### Finding the strain along [11-20] under uniaxial stress that gives InSe (R3m) the wanted density

The goal is to find the strain along [11-20] under uniaxial stress at which the density for InSe (R3m) comes to 5.442 g/cm³, within 0.005 g/cm³. I ran PBE+D3(BJ) calculations in VASP at several settings. The calculations can only be done at -2, -1, 0, +1 and +2 %. Any answer has to come from that set.

The first setting tried is 0 %, which gives 5.488 g/cm³. The current value is too high, and stretching a crystal usually lowers its density. That makes +1 % the sensible next step. It gave 5.465 g/cm³. From the last two runs, a linear estimate gives about +2.0 %. The next run is at +2 %, the closest setting available, and it gives 5.443 g/cm³. That's within the tolerance, so the search is done.